# Sr2Zr2P3Cl3 (Amm2): the pressure that gives a chosen mean nearest-neighbour distance

At which pressure does the mean nearest-neighbour distance of Sr2Zr2P3Cl3 (Amm2) reach 2.6639 Å, within 0.0010 Å? Calculations with PBE in VASP 6.6.1 answer this. Calculations can be done at 0, 0.5, 1 and 2 GPa and at no other setting.

The search begins at 2 GPa, with a result of 2.6427 Å. It is known that pressure usually brings the atoms closer together. With the current value too low, the search continues at 0.5 GPa, which yields 2.6644 Å. This agrees with 2.6639 Å to within the tolerance, and the search is complete.